To find a crystal with a density of 7.11 g/cm³ within 0.20 g/cm³ among 16 crystals of space group Cm, candidates are calculated one after another with PBE in the unnamed code. The search can draw on the mean atomic mass, which is known for every candidate:

\begin{tabular}{lr}
\hline
candidate & mean atomic mass (u) \\
\hline
BiTe & 168.29 \\
Al6N & 25.13 \\
In3P2 & 81.28 \\
CdHg5Te6 & 156.75 \\
Al4As3 & 47.53 \\
Ga3AlN4 & 36.52 \\
Si5N & 25.74 \\
InGe3O3 & 54.39 \\
In5Bi7Te5Se7 & 134.49 \\
Sn3PbS4 & 86.45 \\
Be3Br & 26.74 \\
B3O2 & 12.89 \\
Sn2Te & 121.67 \\
NaTa3O3 & 87.69 \\
Zn2Ga3Si3N8 & 33.52 \\
ZrH5 & 16.04 \\
\hline
\end{tabular}

Earlier results show a trend among crystals of space group Cm: the mean atomic mass and the density mostly rise together, so a higher mean atomic mass points to a higher density. The candidates are chosen accordingly.

Calculation starts with Sn2Te, whose density comes out at 6.26 g/cm³. A value that is too low calls for a higher mean atomic mass, so CdHg5Te6, whose mean atomic mass is 156.75 u, is calculated next, giving 7.09 g/cm³. This crystal meets the target of 7.11 g/cm³, so the search ends after two runs.